Which pressure brings the lattice parameter c of ZrAg2WS4 (P3m1) to 15.460 Å, give or take 0.005 Å? Runs with PBE+D3(BJ) in GPAW settle it. The available runs cover 0, 0.5, 1 and 1.5 GPa and nothing in between.

At 0.5 GPa, the first calculation yields 15.424 Å.

The value so far is too low. Since pressure usually shortens the lattice parameters, the next setting to try is 0 GPa, which gives 15.458 Å. This result falls inside the tolerance, and the search stops here.